**Adjusting the share of Cd replaced by Mg to obtain a chosen effective electron mass for ZnCd3Te4 (Cm)**

The aim of this part is to find the share of Cd replaced by Mg at which the effective electron mass of ZnCd3Te4 (Cm) reaches 0.06 mₑ, to within 0.01 mₑ, using PBEsol calculations in VASP 6.6.1. Only the settings 0, 33.3, 66.7 and 100 % were available for the runs.

A first run was made at 66.7 % and gave 0.13 mₑ. As the value so far is too high and one run gives no direction, a second calculation at 33.3 % was carried out, with the result 0.09 mₑ. According to a straight line through the last two points, the target lies at about 8 %. The nearest setting that can be used is 0 %, which gives 0.06 mₑ. This meets the target of 0.06 mₑ within the tolerance, which brought the search to an end.